**Biaxial strain in the (0001) plane needed for a given strain normal to the plane in Si3C (P3m1)**

Search over biaxial strain in the (0001) plane for Si3C (P3m1). Target strain normal to the plane: 0.27 % ± 0.06 %. Method PBEsol, program GPAW. The available settings are -1, -0.5, +0.5 and +1 %, and no others can be run.

The starting run, at -1 %, yields 0.71 %. Current result: too high. Because a crystal that is stretched in a plane usually gets thinner across it, -0.5 % is the setting to try next. The run gives 0.30 %. Close enough to the target of 0.27 %. Search finished.